The objective was an electron affinity of 3.4 eV, within 0.1 eV, from one of 12 films that contain silicon. Candidates were calculated one after another in GPAW 26.7.0 with r2SCAN. Structural relaxation had been done separately, with PBE.

Values of band gap for all candidates, taken from previous calculations, were as follows.

```
candidate	crystal structure	film	band gap (eV)
SiO2(001)	P4_12_12	12.4 Å	4.31
Mg3Si3Se2O7(001)	–	7 Å, Se at the surface	1.46
CdSiAs2(11-20)	–	8 Å, As at the surface	0.52
SiGe(11-20)	P-3m1	9.9 Å, H-capped	1.35
SiGe5(010)	Imm2	18.2 Å, H-capped	0.74
SiGeSn2(110)	C2/m	18.3 Å, H-capped	0.51
LiAgSi4N6(110)	–	9 Å, Ag at the surface	2.27
Si2GeC(100)	Pmn2_1	8.6 Å	0.53
SiSe2(110)	I-42d	8.0 Å	2.15
CaAl2Si2(11-20)	P-3m1	8.3 Å	0.61
LiSi2N3(110)	–	9 Å, Li at the surface	4.17
Si3GeSn2(010)	Cm	4.1 Å, H-capped	2.04
```

The candidates were ordered using a trend found in earlier results for films that contain silicon: those with a larger band gap mostly had a smaller electron affinity.

1. The first candidate was LiAgSi4N6(110), with an electron affinity of 2.5 eV.
2. To bring the value up, a smaller band gap was needed. SiGe5(010), at 0.74 eV, was calculated and returned 3.8 eV.
3. A straight-line estimate through the two latest results pointed to a band gap near 1.21 eV. Among the candidates left, SiGe(11-20) (1.35 eV) was closest. Its result was 3.4 eV.

The requirement was met, and no further crystals were examined.